We now use GPAW 26.7.0 and TASK to find out at what biaxial strain in the (110) plane the band gap of AlBP2 (P-4m2) comes to 0.962 eV, allowing a tolerance of 0.010 eV. These calculations start from crystal structures that had been relaxed with another method, namely PBEsol. We are limited to a fixed set of settings here, namely -2.25, -1.5, -0.75 and 0 %, so no other values can be chosen.

Our first calculation is at -1.5 %. The result is 1.029 eV. The value is too high, but with only one run we do not yet know which direction to take. A second run at -0.75 % gives 1.097 eV. Using a linear estimate based on the last two runs, the target should lie at about -2.24 %. We try -2.25 %, the nearest available setting, which gives 0.963 eV. That falls within the tolerance, and the search is complete.